# Strain along [100] under uniaxial stress needed for Al2AsN (P4/mmm) to reach a target volume per atom

For Al2AsN (P4/mmm), the strain along [100] under uniaxial stress was sought at which the volume per atom equalled 13.136 Å³ to within 0.020 Å³. All runs used LDA in VASP. The calculations could be set up at -4.5, -3, -1.5 and 0 % and at no other settings.

The first run, at 0 %, gave 13.327 Å³. The last result was too high. The next setting, -1.5 %, was chosen on the side indicated by the fact that stretching a crystal usually gives it more volume. It gave 13.241 Å³.

A linear estimate from the last two results put the target at about -3.3 %. The run was made at -3 %, the closest setting, and gave 13.133 Å³. That value lay within the tolerance, and the search was closed.